# A crystal with a wanted density of states near the Fermi level among crystals that contain carbon

Among 12 crystals that contain carbon, we search for one with a density of states near the Fermi level of 0.300 states/eV per atom within 0.010 states/eV per atom, calculating each candidate separately with PBE+D3 in VASP 6.6.1. Before these calculations, all structures were relaxed with a different method, PBEsol. For every candidate, the mean atomic mass is known in advance:

| candidate | mean atomic mass (u) |
|---|---|
| Si3Ge2SnC2 (Pmm2) | 47 |
| SnGeSiC (R3m) | 58 |
| Si5Ge2C3 (R3m) | 32 |
| Si5GeC4 (Cm) | 26 |
| Na6SeC (Pmmm) | 29 |
| GePb2C (Pmn2_1) | 125 |
| Si2Ge3C3 (Pm) | 39 |
| Na6CS (Pmmm) | 23 |
| ZnSnTeC (R3m) | 81 |
| Si2Ge3C (P3m1) | 48 |
| CaCO (I4mm) | 23 |
| Na6TeC (Pmmm) | 35 |

Since earlier results for crystals that contain carbon show that a higher mean atomic mass mostly comes with a lower density of states near the Fermi level, the mean atomic mass serves as a guide.

The first candidate is Si5Ge2C3, whose density of states near the Fermi level comes out as 0.235 states/eV per atom. As the value falls short of the target, the next candidate should have a lower mean atomic mass. This is Na6CS, at 23 u, which gives 0.304 states/eV per atom. Here we have found the crystal in question, and no further run is needed.